## The density of crystals of space group P4/mmm: a screening study

r2SCAN calculations in the unnamed plane-wave code, done one candidate at a time, are used to find which of 12 crystals of space group P4/mmm has a density within 0.400 g/cm³ of 5.000 g/cm³. Each candidate is listed with its mean atomic mass, which is known beforehand.

| candidate | mean atomic mass (u) |
|---|---|
| TaAl6Cu | 51 |
| Al5RhMo2 | 54 |
| LaYAl2O6 | 38 |
| Ta3Mo | 160 |
| SrZn2Ag | 82 |
| ZnCdO2 | 52 |
| Sr2CaTi3O9 | 34 |
| ScGaN2 | 36 |
| Ba2NbAlO6 | 49 |
| Mg2TaPt3 | 136 |
| NbV3 | 61 |
| CdPbSe2 | 119 |

Earlier results for crystals of space group P4/mmm show that those with a higher mean atomic mass mostly have a higher density, and we use this to guide the choice.

1. The search begins with ScGaN2, for which the density is 5.628 g/cm³.
2. Since the result is above the target, the next candidate should have a lower mean atomic mass. We choose Sr2CaTi3O9 (34 u), which gives 4.733 g/cm³.

This matches the target of 5.000 g/cm³ within the tolerance, so this crystal is the one we were looking for, found after two runs.